We want the pressure at which the volume per atom of Ba2HfTiO6 (P4/mmm) comes to 13.496 Å³, give or take 0.040 Å³. Calculations with PET-MAD-S 1.6 in UPET 0.3.1 should tell us. For this study, runs are limited to 0, 2.5, 5, 7.5 and 10 GPa, with nothing in between.

First up is 5 GPa, giving 13.301 Å³. So far the result is too low. We know that pressure lowers the volume per atom, so that points to 2.5 GPa as the next setting. It gives 13.487 Å³. That result is within the tolerance, which wraps up the search after two runs.